### Finding the share of Ag replaced by Cu that gives Ag (hcp) a chosen lattice parameter c

Calculations with optB88-vdW in SIESTA 5.4.2 seek the share of Ag replaced by Cu at which the lattice parameter c of Ag (hcp) equals 4.7900 Å, within 0.0300 Å. Runs can be made at 0, 25, 50, 87.5 and 100 % only.

The first run, at 100 %, gives 4.1794 Å. A result that is too low at an extreme setting leaves settings on one side only. The search therefore continued with 50 %. This run gave 4.4915 Å.

A straight line through the last two runs reaches the target at about 2 %. The nearest available setting is 0 %. It gives 4.7899 Å. This is close enough to the target. The search took three runs in all.

The table below lists all runs described above, in the order in which they were made.

```
share replaced (%)   c (Å)
100                 4.1794
50                  4.4915
0                   4.7899
```